At which pressure does the lattice parameter c of ZrPbSeO2 (P4/mmm) reach 5.319 Å, within 0.020 Å? We answer this with PBE calculations in CP2K 2026.2. Runs can be carried out at 0, 3, 6 and 12 GPa but not in between or beyond these settings.

We start at 0 GPa, which gives 5.541 Å. It is well established that pressure usually shortens the lattice parameters. With the current value too high, the sensible next choice is 6 GPa, and it yields 5.364 Å. The last step went the right way but not far enough, so we continue to 12 GPa. It gives 5.240 Å. The target of 5.319 Å falls in the gap between two neighbouring settings, 6 GPa and 12 GPa. Since neither result is within the tolerance, there is no setting to report. The best available is 6 GPa, which gives 5.364 Å, and a linear estimate between the two places the target at about 8.2 GPa.